At what pressure does the density of Ta3AlCo8 (R3m) reach 11.615 g/cm³, within 0.040 g/cm³? We answer this with EAM calculations in LAMMPS. Runs are limited to 0, 5, 10 and 15 GPa, and no intermediate settings are available.

Starting at 0 GPa, we obtain 11.008 g/cm³. So far the value is too low. It is known that pressure raises the density. The search therefore moves to 5 GPa, which gives 11.309 g/cm³.

From the last two runs, a linear estimate puts the target at roughly 10.1 GPa. The run at 10 GPa, the nearest available setting, gives 11.590 g/cm³. This agrees with the target of 11.615 g/cm³ within the tolerance, and the search ends after three runs.